## Screening of crystals that contain selenium for a given band gap

Which of 13 crystals that contain selenium has a band gap of 3.30 eV, within 0.10 eV? Band gap is calculated for one candidate at a time with PBE0@PBE in GPAW. Input structures: relaxed with PBEsol.

Each candidate is listed with its known mean atomic mass.

| candidate | structure | mean atomic mass (u) |
|---|---|---|
| SrLi4Se2Cl2 | P4/mmm | 38 |
| OsSbSe | P2_1/c | 130 |
| Na3SbSe4 | I-43m | 63 |
| Pb3Te2Se | I4/mmm | 159 |
| Sr2TeSeO6 | Pm | 48 |
| MgZnSe2 | R3m | 62 |
| Zn3CdSe4 | Pm | 78 |
| Cd4Se3S | Cm | 90 |
| Be4Te3Se | P-43m | 62 |
| KLiTa2Se6 | R3 | 88 |
| Cs4H4SeS3O16 | P1 | 35 |
| CdHg2Se3 | C2 | 125 |
| GaTlTeSe | Pm | 120 |

For crystals that contain selenium, earlier results indicate that the band gap is mostly smaller where the mean atomic mass is higher. Candidates are selected accordingly.

1. The first candidate is Zn3CdSe4. Its band gap is 2.79 eV.
2. The result falls short of the target. The next choice, Na3SbSe4, has a lower mean atomic mass of 63 u and gives 2.52 eV.
3. The result for Na3SbSe4 moved away from the target, contrary to the rule of thumb. Mean atomic mass is therefore not the only factor. Since the value is below the target, Sr2TeSeO6 is chosen for its lower mean atomic mass (48 u). Result: 4.59 eV.
4. Above target. A candidate with a higher mean atomic mass is taken: MgZnSe2, mean atomic mass = 62 u, giving 3.34 eV.

This is the crystal being searched for, and the search ends.